Among 8 crystals of space group Pm that contain arsenic, a crystal is sought with a Young's modulus of 76 GPa, within a tolerance of 1 GPa. The Young's modulus of each candidate is calculated in turn with MACE-MPA-0, using MACE.

The candidates, together with their volumes per atom from earlier calculations, are listed below.

\begin{tabular}{lr}
\hline
candidate & volume per atom (Å³) \\
\hline
GaIn3SbAs2P & 28.75 \\
Ga7SbAs8 & 24.55 \\
Ga3In3As4P2 & 25.63 \\
AlGa6InAs8 & 24.36 \\
Fe3Co3AsP2 & 11.26 \\
AlGa2BAs4 & 21.22 \\
Al4Ga4Sb3As5 & 25.74 \\
In3BiAsP & 31.78 \\
\hline
\end{tabular}

Previous results for crystals of space group Pm that contain arsenic indicate that the Young's modulus is mostly lower where the volume per atom is larger. This relation informs the selection. Ga3In3As4P2 is calculated first and gives 72 GPa. The result lies below the target. A candidate with a smaller volume per atom is therefore selected, namely Ga7SbAs8, at 24.55 Å³, and its calculation yields 55 GPa. With Ga7SbAs8, the result moves away from the target, in contrast to what the rule of thumb suggests. Since the volume per atom is clearly not decisive by itself, the search is continued. Since the value falls short of the target, the next candidate should have a smaller volume per atom. The choice falls on AlGa6InAs8 (24.36 Å³), which gives 76 GPa. This crystal is therefore the one sought, and the search ends.